This example searches among 11 crystals of space group R-3c that contain oxygen. The goal is a band gap of 7.026 eV, within 0.100 eV. Each run calculates one candidate with HSE06@PBE in GPAW. Before these calculations, the structures had been relaxed with LDA.

The mean atomic mass of each candidate is already known. It is listed below.

| candidate | mean atomic mass (u) |
|---|---|
| W2Pb3O9 | 80.95 |
| LiBiO3 | 52.78 |
| LiTaO3 | 47.18 |
| LiNO3 | 13.79 |
| LaGaO3 | 51.33 |
| LaAlO3 | 42.78 |
| YAlO3 | 32.78 |
| Sr3MgPtO6 | 52.57 |
| Al2O3 | 20.39 |
| Sr3Te2O9 | 47.29 |
| LiNbO3 | 29.57 |

Among crystals of space group R-3c that contain oxygen, a higher mean atomic mass mostly goes with a smaller band gap. This is known from earlier results, and it guides our choice.

We start with Al2O3. The result is 8.279 eV. The value exceeds the target. Next is YAlO3, with a higher mean atomic mass, namely 32.78 u. The calculation gives 7.085 eV. So this is the crystal we wanted. The search took two runs.